Target: a product of resistivity and mean free path of 10.85 ×10⁻¹⁶ Ω m² for NiS (NiAs type), within 0.02 ×10⁻¹⁶ Ω m². I vary the pressure and calculate with r2SCAN, using the unnamed code. The available settings are 0, 5, 10 and 15 GPa, and nothing in between.

At 10 GPa the result is 11.04 ×10⁻¹⁶ Ω m².

Too high. One run does not show which way to go, so I try 5 GPa. It gives 11.27 ×10⁻¹⁶ Ω m².

Drawing a straight line through the last two results, I expect the target at about 14.1 GPa. At 15 GPa, the nearest setting, the result is 10.85 ×10⁻¹⁶ Ω m².

That meets the target of 10.85 ×10⁻¹⁶ Ω m², and I end the search.